This search asks which of 12 crystals that contain tin has a formation energy of -2.5982 eV/atom, within 0.0800 eV/atom. We calculate the formation energy with SevenNet-0 in SevenNet, one candidate at a time. Below, we list the mean atomic mass that is already known for each candidate.

```
candidate     structure  mean atomic mass (u)
PtSnS4             Imma                 73.67
Fe3Sn             Fm-3m                 71.56
CoRuSn2            P2_1                 99.36
HfPdSn     half-Heusler                134.54
TiSnSO2          P4/mmm                 46.13
ZrHfSnSe6          P3m1                 95.81
HfSi2SnO8            C2                 40.11
Ni2AuSn3       P6_3/mmc                111.75
BaSn2PbO6         I-42m                 67.79
V6SnPb             Pm-3                 78.95
Ba3SnO            Pm-3m                109.34
Ge3Sn2Pb3            Pm                134.61
```

Earlier results for crystals that contain tin show that those with a higher mean atomic mass mostly have a higher formation energy. This guides the choice among the candidates. First, we calculate CoRuSn2 and obtain -0.0253 eV/atom. Too high, so we choose HfSi2SnO8, whose mean atomic mass is lower at 40.11 u. Its result is -2.6015 eV/atom. With this result inside the tolerance, the search is complete.